### Screening crystals of space group P-6m2 that contain sulfur for a given formation energy

Which of 12 crystals of space group P-6m2 that contain sulfur has a formation energy of −1.2336 eV/atom, within 0.0600 eV/atom? The formation energy is calculated with PBE in Quantum ESPRESSO 7.5, one candidate at a time. From earlier calculations, the volume per atom is known for each candidate. The values are:

\begin{tabular}{lr}
\hline
candidate & volume per atom (Å³) \\
\hline
Y2MgGeS6 & 23.7 \\
Ni2SeS & 14.5 \\
BaSrZr2S6 & 25.3 \\
La2Se2S & 35.2 \\
CoCuS2 & 16.4 \\
Y2Se2S & 30.1 \\
Pb6TeSe4S & 37.2 \\
V2SeS & 16.1 \\
BaSrHf2S6 & 25.1 \\
Y2Te2S & 34.2 \\
Na2ZrWS4 & 19.1 \\
NiCuS2 & 16.4 \\
\hline
\end{tabular}

The choice of the next candidate follows a trend from earlier results for crystals of space group P-6m2 that contain sulfur: where the volume per atom is larger, the formation energy is mostly lower.

The first candidate is BaSrHf2S6. Its formation energy comes out as −1.7464 eV/atom. This is too low, so the next candidate has a smaller volume per atom: Na2ZrWS4, with 19.1 Å³. It gives −1.0196 eV/atom. The result exceeds the target. Next comes Y2MgGeS6, whose volume per atom is larger at 23.7 Å³. Result: −1.2401 eV/atom. This crystal is the one sought, and the search stops after three runs.